Matching a target substitution energy within tantalum-doped crystals that contain nitrogen

Question: which of 10 tantalum-doped crystals that contain nitrogen has a substitution energy of −1.2 eV, within 0.1 eV? The substitution energy is calculated with SevenNet-0 in SevenNet 0.13.0, one candidate at a time. From earlier calculations, the candidates have the following changes in volume per atom:

```
candidate,crystal structure,defect,change in volume (%)
Nb2MoN3,P-6m2,"Ta-doped, cell of 24 atoms",-0.097
ZrHf3N4,Pm-3m,"Ta-doped, cell of 32 atoms",-0.856
Zr3CN2,P-3m1,"Ta-doped, cell of 24 atoms",-1.302
V2CN,P4/mmm,"Ta-doped, cell of 32 atoms",2.761
WN,P6_3/mmc,"Ta-doped, cell of 32 atoms",0.172
Nb2Cr2CN,P4mm,"Ta-doped, cell of 24 atoms",-0.141
Hf2CN,C2/m,"Ta-doped, cell of 32 atoms",-0.675
Zr2TiN3,P-3m1,"Ta-doped, cell of 24 atoms",-1.248
Nb5C2N3,Cm,"Ta-doped, cell of 30 atoms",-0.097
Nb2CN,P-3m1,"Ta-doped, +2% biaxial strain in the (0001) plane, cell of 36 atoms",-0.035
```

For tantalum-doped crystals that contain nitrogen, earlier results suggest that the substitution energy is mostly lower where the change in volume per atom is larger, so the choice follows the change in volume per atom. First up is Ta-doped Nb2Cr2CN, at −0.2 eV. This is too high. The next candidate should have a larger change in volume per atom. Ta-doped WN, at 0.172 %, gives −1.2 eV. This is the crystal that was wanted, and the search ends.